The band gap is to be 1.930 eV, within 0.100 eV, for one of 9 crystals with the zinc-blende structure. Candidates are calculated singly with r2SCAN, using GPAW. The crystal structures had previously been relaxed with PBE.

Known values of mean atomic mass for the candidates:

| candidate | mean atomic mass (u) |
|---|---|
| InSb | 118.3 |
| BeS | 20.5 |
| BN | 12.4 |
| AlN | 20.5 |
| GaP | 50.3 |
| BP | 20.9 |
| InP | 72.9 |
| SiC | 20.0 |
| AlP | 29.0 |

Earlier results suggest that, for crystals with the zinc-blende structure, a higher mean atomic mass usually comes with a smaller band gap, so we choose accordingly.

We begin with InSb, which gives 0.000 eV. The value is too low. Moving to a lower mean atomic mass, InP (72.9 u) gives 0.855 eV. A straight line through the last two results puts the target at a mean atomic mass of about 15.8 u. Of those left, BN is nearest (12.4 u) and gives 4.989 eV. A linear estimate from the last two results gives a mean atomic mass of roughly 57.2 u. The closest remaining candidate is GaP, at 50.3 u, which gives 1.926 eV. This crystal therefore meets the requirement, which ends the search.